# Searching crystals that contain manganese for a chosen Fermi velocity

In this example we search among 9 crystals that contain manganese. The goal is a Fermi velocity of 2.87 ×10⁵ m/s, within 0.08 ×10⁵ m/s. We run WC calculations in SIESTA, one candidate after another. Before we start, let us look at what is known. Earlier calculations provide the mean nearest-neighbour distance of each candidate. The table lists them.

```
candidate   structure  mean nearest-neighbour distance (Å)
MnFePt2         I-4m2                                2.641
MnZn        CsCl type                                2.545
MnInNi2       Heusler                                2.585
MnCo          WC type                                2.410
MnTlNi2       Heusler                                2.613
MnCo2       CdI2 type                                2.405
MnFeCoNi         Pmmm                                2.453
MnZn3      Cu3Au type                                2.644
Mn3Ge      Cu3Au type                                2.554
```

Earlier work on crystals that contain manganese gives us a hint. If the mean nearest-neighbour distance is larger, the Fermi velocity is mostly higher as well. We follow this hint when choosing.

The search starts at MnTlNi2. There the Fermi velocity is 4.63 ×10⁵ m/s.

This result is too high. So we pick a crystal with a smaller mean nearest-neighbour distance. We choose MnFeCoNi, whose mean nearest-neighbour distance is 2.453 Å. It gives 2.60 ×10⁵ m/s.

This result is too low. So we pick a crystal with a larger mean nearest-neighbour distance. We choose MnZn, whose mean nearest-neighbour distance is 2.545 Å. It gives 2.88 ×10⁵ m/s.

This crystal fits. The search is over.